Which pressure gives FeNiBP (Pm) a lattice parameter c of 5.711 Å, within 0.005 Å? Calculations with PBEsol in VASP will tell us. The runs available to us cover 0, 2, 4, 6 and 8 GPa, and nothing in between.

Our first run is at 8 GPa, and it returns 5.636 Å. With the value too low, and given that pressure usually shortens the lattice parameters, the next setting to try is 4 GPa. It gives 5.686 Å. A linear estimate from the last two runs points to about 2.0 GPa. Taking the nearest available setting, 2 GPa, we get 5.714 Å. Close enough to 5.711 Å, and the search ends after three runs.